At which biaxial strain in the (001) plane does the band gap of ZrTi3O8 (P-4m2) come to 2.172 eV, within 0.020 eV? I settle this with PBE calculations in VASP 6.6.1. The set of settings I can compute is fixed to -2.4, -1.2, 0, +1.2 and +2.4 %, and no other setting can be checked.

The first run, at -2.4 %, gives 2.289 eV. -1.2 % is my second choice: the first run sat at one end of the available settings and returned a value that was too high, so the remaining options all lie on one side. The run with -1.2 % gives 2.166 eV. With this the target is met, and I close the search after two runs. An interpolation between the runs puts exactly 2.172 eV at roughly -1.26 %.